The question is which of 12 crystals that contain iron reaches a Debye temperature of 486.92 K, within 7.00 K. Each candidate is calculated in turn, with MACE-MPA-0 in MACE. The table gives the known mean atomic mass of each candidate.

```
candidate      structure  mean atomic mass (u)
Mn5Fe3            I4/mmm                  55.3
TiVFe2            P4/mmm                  52.6
Cr3FeO6               R3                  30.8
MnFe2Pt            P-6m2                  90.4
Fe5Ni4Pt3             Pm                  91.6
NdFe3B4               Pm                  44.4
Fe2SiGe            P-6m2                  53.1
Fe4Ni               R-3m                  56.4
MnFeCo              Fmm2                  56.6
TiFeTe      half-Heusler                  77.1
Fe6Ni2AsP3            Pm                  51.7
FeNi2Pt             P4mm                  92.1
```

Guide for the search: in earlier results for crystals that contain iron, the Debye temperature is mostly lower where the mean atomic mass is higher.

FeNi2Pt is calculated first. The Debye temperature is 394.82 K. The result is too low. Next is a crystal with a lower mean atomic mass: TiFeTe, with 77.1 u. It gives 360.08 K. TiFeTe moved the value away from the target, against the rule of thumb. The mean atomic mass alone does not decide the result. The search continues. Since the value lies below the target, I choose a crystal with a lower mean atomic mass. This is NdFe3B4 (44.4 u), which gives 527.62 K. A straight line through the last two results puts the target at a mean atomic mass of about 52.3 u. Closest among those left is TiVFe2 (52.6 u), which gives 487.31 K. This crystal meets the target. The search is complete.